The question is at which strain along [010] under uniaxial stress the volume per atom of Ti2NbWO8 (Imm2) comes to 11.421 Å³, within 0.010 Å³. The runs use PBE in VASP 6.6.1. Calculations can be done at -1, 0, +1 and +2 % and at no other setting.

First run at 0 %. Result: 11.283 Å³.

Result so far: too low. From physics, stretching a crystal usually gives it more volume. The search therefore continues with +1 %, which gives 11.352 Å³.

A linear estimate from the last two runs gives about +2.0 %. The run is made at +2 %, the nearest setting. Result: 11.425 Å³.

This is within the tolerance. The search ends.